Target: a defect formation energy of 3.02 eV, within 0.10 eV. Candidates: 12 point defects in crystals that contain gallium. Method: PBE in VASP, one candidate per run.

Earlier calculations give the maximum shift of a host atom of each candidate:

```
candidate    crystal structure                                                                     defect  max. shift of a host atom (Å)
Ga2InSb3                  P3m1                       Sb vacancy (next to 3 Ga and 1 In), cell of 23 atoms                          1.192
Al2Ga3SbAs4                R3m                          Sb-on-Ga antisite (site 1 of 3), cell of 30 atoms                          0.297
Al2Ga3InP6                  Cm                                 Al vacancy (site 2 of 2), cell of 23 atoms                          0.370
GaAlP2                     R3m                                        Ga-on-Al antisite, cell of 28 atoms                          0.006
Ga3As2P                   P3m1                                          As interstitial, cell of 37 atoms                          1.435
GaB3P4                   P-43m                                               Ga vacancy, cell of 31 atoms                          0.197
GaB5PN5                   P3m1                                  N vacancy (site 1 of 5), cell of 47 atoms                          1.620
Al3GaAs2P2                Pmm2                                As vacancy (next to 4 Al), cell of 31 atoms                          0.467
Ga3InN4                   Amm2  H interstitial, −0.5% biaxial strain in the (010) plane, cell of 33 atoms                          0.193
Al3Ga2InP6                P31m                        P vacancy (next to 3 Al and 1 Ga), cell of 35 atoms                          0.364
CaGa2GeTe               P6_3mc                                        Ga-on-Te antisite, cell of 30 atoms                          0.363
AlGaIn2O6                   R3                                        Ga-on-Al antisite, cell of 40 atoms                          0.071
```

In earlier results for point defects in crystals that contain gallium, a higher defect formation energy mostly comes with a larger maximum shift of a host atom. Candidates are chosen with this in mind.

A first calculation, for the Ga-on-Al antisite in GaAlP2, gives 0.42 eV. Since this is too low, a crystal with a larger maximum shift of a host atom is taken next: the Sb vacancy in Ga2InSb3, with a maximum shift of a host atom of 1.192 Å, which gives 2.14 eV. Since the value is too low, we try the N vacancy in GaB5PN5. Its maximum shift of a host atom of 1.620 Å is larger. The result is 3.24 eV. A linear estimate from the last two results points to a maximum shift of a host atom near 1.534 Å. The closest remaining candidate is the As interstitial in Ga3As2P (1.435 Å). Its result is 3.04 eV. It meets the target within the tolerance. The search ends after four runs.